### Adjusting pressure to reach a target Fermi velocity for Ti2O (CdI2 type)

Which pressure gives Ti2O (CdI2 type) a Fermi velocity of 3.773 ×10⁵ m/s, within 0.007 ×10⁵ m/s? Each run is a PBEsol calculation in VASP. Runs are limited to 0, 2, 4 and 6 GPa.

Initial setting 0 GPa gives 3.631 ×10⁵ m/s. The first run used a setting at one end of the available range, and its value came out too low. Only settings on one side remain, so the next run uses 2 GPa. It gives 3.683 ×10⁵ m/s. Drawing a straight line through the last two results gives about 5.5 GPa. 6 GPa is the nearest setting and yields 3.774 ×10⁵ m/s. The search ends at 6 GPa. Value 3.774 ×10⁵ m/s, target 3.773 ×10⁵ m/s, three runs in total.

The table gives every run in the order it was carried out.

| pressure (GPa) | mean Fermi velocity (×10⁵ m/s) |
|---|---|
| 0 | 3.631 |
| 2 | 3.683 |
| 6 | 3.774 |